### Selecting from crystals that contain gallium by formation energy

Using CP2K 2026.2 with LDA, we screen 11 crystals that contain gallium one by one for a formation energy of -1.0977 eV/atom within 0.0500 eV/atom.

Each candidate's volume per atom, taken from earlier calculations, is listed in the table.

```
candidate      structure  volume per atom (Å³)
Sc2AlGa4InAs8         Pm                  24.2
AlGaIn2As2P2        Cmm2                  23.5
Al2GaInN4          P-4m2                  11.6
ScAlGaInN4            Pm                  12.6
Ga2InBiN2           P3m1                  18.0
GaIn2Bi2P          I-4m2                  30.4
Y4GaSb              R-3m                  27.5
Sc2Al2GaN5          Imm2                  11.8
YAl2GaN4           P-42m                  12.1
Ga3Sb3As2N4         P3m1                  18.2
Ga4Sb3P            P-43m                  25.6
```

Earlier results for crystals that contain gallium show that a larger volume per atom mostly goes with a higher formation energy, which guides the choice.

First, Ga3Sb3As2N4 is calculated: 0.2227 eV/atom. This is too high, so a crystal with a smaller volume per atom follows: Al2GaInN4 (11.6 Å³), giving -1.0941 eV/atom. The search stops here: this is the crystal sought.